For MgSiO3 (Cmcm), we look for the biaxial strain in the (001) plane at which the median optical transition energy equals 13.095 eV within 0.030 eV. Each run uses PBEsol in VASP 6.6.1. The calculations cover only the settings -3, -2, -1 and 0 %.

A first calculation at 0 % returns 12.873 eV.

With the first run at the outermost setting and its value too low, all remaining settings lie on a single side. The calculation therefore continues with -1 %, which yields 13.085 eV.

Here the result reaches the target of 13.095 eV within the tolerance, and the search ends.